Target: a lattice parameter a of 2.918 Å for Ti2V3MoN6 (P3m1), within 0.002 Å. Parameter: pressure. Method: PBE in VASP. Permitted settings for the runs: 0, 5, 10 and 15 GPa.

A first calculation at 0 GPa yields 2.948 Å. So far the value is too high. It is known that pressure usually shortens the lattice parameters. The next setting is therefore 10 GPa, which gives 2.917 Å. The deviation from the target is within the tolerance, which ends the search.